We seek, among 10 crystals that contain antimony, one whose volume per atom is 13.90 Å³ within 0.30 Å³, calculating the volume per atom of one candidate at a time with PBE+U in VASP 6.6.1.

Already available for all candidates is the mean atomic mass:

<table>
<tr><th>candidate</th><th>mean atomic mass (u)</th></tr>
<tr><td>GaNi2SbO6 (R3)</td><td>40.5</td></tr>
<tr><td>Ba5Co2SbO10 (P1)</td><td>60.3</td></tr>
<tr><td>CrSbO3 (R3c)</td><td>44.4</td></tr>
<tr><td>Li3V2SbO6 (C2/m)</td><td>28.4</td></tr>
<tr><td>ScCo2SbO6 (R3)</td><td>38.1</td></tr>
<tr><td>Eu3Ag2Pd4Sb5 (Pmmn)</td><td>121.9</td></tr>
<tr><td>Sr3CoSb2O9 (Immm)</td><td>47.3</td></tr>
<tr><td>Mn2Fe2Sb2O9 (P2_1/c)</td><td>40.6</td></tr>
<tr><td>V2MnCoSb2 (R3m)</td><td>76.5</td></tr>
<tr><td>La3V2Sb3O14 (P1)</td><td>50.4</td></tr>
</table>

In earlier results for crystals that contain antimony, the volume per atom is mostly larger where the mean atomic mass is higher. This is used to select among the candidates.

First candidate: Sr3CoSb2O9, with a volume per atom of 13.30 Å³.

Too low. Next candidate, higher in mean atomic mass: La3V2Sb3O14 (50.4 u), with 13.73 Å³.

The result matches the target 13.90 Å³, so this is the crystal looked for. The search stops after two runs.